Finding the thickness of a film with (10-10) faces that sets the mean nearest-neighbour distance of LiGaS2 (P-3m1)

We look for the thickness of a film with (10-10) faces at which LiGaS2 (P-3m1) has a mean nearest-neighbour distance of 2.4502 Å, within 0.0010 Å. The runs use PET-OMAD-S in UPET. We can only run the calculations at 9.2, 12.2, 15.3 and 18.3 Å.

The first run, at 9.2 Å, gives 2.4347 Å. After a first run at the end of the range that came out too low, only one direction is left. 12.2 Å gives 2.4383 Å. Right direction, but too short. We continue to 15.3 Å and get 2.4508 Å. This is within the tolerance, so the search ends.